Exercise: which of 12 crystals that contain gallium has a band gap of 0.744 eV, within 0.100 eV? The band gap is calculated with PBE in Quantum ESPRESSO, one candidate at a time. Below, mean nearest-neighbour distance for each candidate, taken from earlier calculations.

\begin{tabular}{lrr}
\hline
candidate & structure & mean nearest-neighbour distance (Å) \\
\hline
VGaSi2O8 & I-4m2 & 1.687 \\
La3Mg3Ga2Tl & P-6 & 3.063 \\
Al2GaB2N5 & R3m & 1.714 \\
Ga5Co2Ru3 & R-3m & 2.513 \\
Sc3GaN4 & Pm-3m & 2.235 \\
AlGa5N6 & R3 & 1.941 \\
Al3Ga2As5 & R3m & 2.483 \\
YGaH2O4 & Pm & 1.436 \\
GaP & WC type & 2.618 \\
Al2GaSb2As & P3m1 & 2.584 \\
GaInP2 & P4/mmm & 2.627 \\
GaBSbP & R3m & 2.155 \\
\hline
\end{tabular}

For crystals that contain gallium, earlier results show that those with a larger mean nearest-neighbour distance mostly have a smaller band gap, so the choice follows mean nearest-neighbour distance.

First, GaP. Its band gap comes out as 0.000 eV. Since the value is too low, Sc3GaN4 follows, its mean nearest-neighbour distance being smaller at 2.235 Å. It yields 0.000 eV. Too low, so the next pick has a smaller mean nearest-neighbour distance: AlGa5N6, 1.941 Å, giving 2.099 eV. Linear estimate from the last two results: a mean nearest-neighbour distance of about 2.131 Å. The closest remaining candidate is GaBSbP, at 2.155 Å. It gives 0.725 eV. This is the crystal sought, found after four runs.